Which of the crystals with the rock-salt structure that contain oxygen has the wanted elastic constant C12

This search covers 12 crystals with the rock-salt structure that contain oxygen. The target is an elastic constant C12 of 110.85 GPa, within 4.00 GPa, and each candidate gets its own PBEsol run in VASP. Earlier calculations give the mean nearest-neighbour distance of each candidate. They are listed below.

\begin{tabular}{lr}
\hline
candidate & mean nearest-neighbour distance (Å) \\
\hline
HgO & 2.424 \\
MnO & 2.171 \\
YO & 2.379 \\
FeO & 2.124 \\
SrO & 2.567 \\
CeO & 2.457 \\
BeO & 1.811 \\
CoO & 2.079 \\
ZnO & 2.137 \\
BaO & 2.767 \\
LaO & 2.546 \\
SmO & 2.472 \\
\hline
\end{tabular}

In crystals with the rock-salt structure that contain oxygen, a lower elastic constant C12 mostly goes with a larger mean nearest-neighbour distance, according to earlier results. This guides the search.

The first candidate is ZnO. Its elastic constant C12 comes out as 151.95 GPa. Too high. Next is YO, whose mean nearest-neighbour distance is larger, at 2.379 Å. The result is 60.54 GPa. Fitting a straight line to the last two results points to about 2.246 Å in mean nearest-neighbour distance. Among those left, MnO is nearest with 2.171 Å. Its result is 108.70 GPa. The result meets the target of 110.85 GPa, so this is our crystal.